The pressure at which GaP (wurtzite) has the wanted lattice parameter c

The question is which pressure gives GaP (wurtzite) a lattice parameter c of 6.3275 Å, to within 0.0020 Å. I answered it with WC calculations in SIESTA. Runs are only available at 0, 0.5, 1, 1.5 and 2 GPa.

At 0 GPa the result is 6.3609 Å. Pressure usually shortens the lattice parameters. With the current value too high, that points to 0.5 GPa, and the run there gives 6.3494 Å. Drawing a straight line through the last two results gives about 1.45 GPa. At 1.5 GPa, the closest setting, the result is 6.3279 Å. That meets the target of 6.3275 Å within the tolerance, so no further runs are needed.